Target: volume per atom of 30.40 Å³, within 0.80 Å³, among 14 crystals of space group I4/m. Method r2SCAN+D3(BJ), program unnamed, one candidate per run.

The candidates are listed with their known mean atomic masses:

```
candidate	mean atomic mass (u)
NbBr5	82
Sr5TeSe4	88
Sc2ZnSiO6	28
ZnAl2SiO6	24
ZnGa2SiO6	33
Sr4CaO5	47
NbCl5	45
Sr2ZrTiO6	41
Ca2TaSbO6	48
ZnIn2SiO6	42
Sr2ZnMoO6	43
Sr2MgMoO6	39
Ca2ZrTiO6	32
Sr2HfSnO6	57
```

In earlier results for crystals of space group I4/m, the volume per atom is mostly larger where the mean atomic mass is higher. This was taken as a guide for the search among crystals of space group I4/m.

The search begins with ZnGa2SiO6, which gives 10.12 Å³.

Below target, hence a candidate with a higher mean atomic mass: NbBr5 (mean atomic mass 82 u) gives 30.94 Å³.

The crystal sought is therefore this one. No further candidates were examined.